Searching crystals that contain cobalt for a wanted shear modulus

Let's search 11 crystals that contain cobalt for one whose shear modulus comes to 120.3 GPa, within 2.0 GPa, calculating one candidate at a time with PBEsol in the unnamed code. From earlier calculations we already know the volume per atom of each candidate:

| candidate | structure | volume per atom (Å³) |
|---|---|---|
| AlFeCo2 | Heusler | 11.135 |
| MnCoRhGe | F-43m | 12.495 |
| FeCo | CsCl type | 10.983 |
| Al2CoCu | Heusler | 12.026 |
| Fe4Co3Ni | Im-3m | 10.976 |
| LiCoO2 | R-3m | 7.897 |
| CoGe2 | rutile | 16.285 |
| CoSi | P2_13 | 10.545 |
| FeCo3 | Cu3Au type | 10.603 |
| CoMoSi4 | Cmmm | 12.687 |
| ZrTiCo2Bi2 | P-4m2 | 18.471 |

Going by earlier results for crystals that contain cobalt, those whose volume per atom is larger mostly have a shear modulus that is lower. That steers the next pick. The search opens with Fe4Co3Ni, with a shear modulus of 64.9 GPa. Below the target. Next is CoSi, whose volume per atom is smaller at 10.545 Å³, giving 127.8 GPa. That is too high, so a crystal with a larger volume per atom comes next: FeCo3, with a volume per atom of 10.603 Å³. It gives 99.2 GPa. So this is where the search ends up after three runs. From the results so far and the rule we used to steer it, the crystal we want should have a volume per atom between 10.545 Å³ and 10.603 Å³, with 120.3 GPa as the goal. None of the candidates we haven't tried yet falls inside that range. The closest result was for CoSi, at 127.8 GPa.